Screening films that contain silicon by electron affinity

To find a crystal with an electron affinity of 2.964 eV, within 0.040 eV, among 9 films that contain silicon, we calculate the electron affinity of the candidates one by one, with PBE in Quantum ESPRESSO. Earlier calculations give the band gap of each candidate, as listed below.

| candidate | crystal structure | film | band gap (eV) |
|---|---|---|---|
| Si2N2O(110) | Cmc2_1 | 18.9 Å | 3.708 |
| Si3GeSn2(11-20) | P3m1 | 4.2 Å, H-capped | 1.905 |
| Si3S2O4(100) | – | 8 Å, S at the surface | 4.504 |
| HfSiO4(110) | F-43m | 8.7 Å | 0.708 |
| SiSn(11-20) | P3m1 | 8.5 Å, H-capped | 0.905 |
| Mg2ZnSi3N6(010) | Cm | 13.8 Å | 1.212 |
| Si3Sn(11-20) | P3m1 | 8.1 Å, H-capped | 1.508 |
| MgSiAs2(010) | Pna2_1 | 8.4 Å | 1.304 |
| Si3Pb2C5(100) | C2 | 3.7 Å | 0.359 |

Among films that contain silicon, a larger band gap has mostly gone with a smaller electron affinity in earlier results. We use this to decide which candidate to try.

Our first choice is SiSn(11-20). The result is 3.657 eV.

Since the value is too high, we pick a candidate with a larger band gap. That is Si3GeSn2(11-20), at 1.905 eV, which yields 3.111 eV.

That is too high, so we turn to a crystal with a larger band gap: Si2N2O(110), whose band gap is 3.708 eV. It gives 2.992 eV.

That matches the target of 2.964 eV, so this crystal is the one sought.